The question here is which of 9 crystals of space group R3 has a minimum direct gap of 3.832 eV, within 0.100 eV. The minimum direct gap is calculated with r2SCAN in GPAW 26.7.0, for one candidate at a time. Before these calculations were made, the structures had been relaxed with a different method, LDA. For guidance we have the mean atomic mass of each candidate, which is known in advance and given in the following table.

| candidate | mean atomic mass (u) |
|---|---|
| AlGa2InS6 | 47.36 |
| Al2GaInSe6 | 71.23 |
| Al2GaInO6 | 33.45 |
| ScAlGa2S6 | 40.37 |
| AlGa2InO6 | 37.72 |
| GaIn2BiO6 | 60.43 |
| Li2TaNbO6 | 38.37 |
| AlGaIn2O6 | 42.23 |
| LuAlGa2S6 | 53.38 |

Earlier results for crystals of space group R3 show that those with a higher mean atomic mass mostly have a smaller minimum direct gap. This guides the choice among the candidates.

1. For the first candidate, LuAlGa2S6, the minimum direct gap is found to be 1.668 eV.
2. Being too low, this points towards a lower mean atomic mass. The candidate Al2GaInO6, with a mean atomic mass of 33.45 u, gives 4.059 eV.
3. A linear estimate through the last two points gives a mean atomic mass of about 35.34 u for the target. The remaining candidate closest to this is AlGa2InO6, with 37.72 u, and the calculation gives 3.825 eV.

The value lies within the tolerance, so this is the crystal the search was meant to find.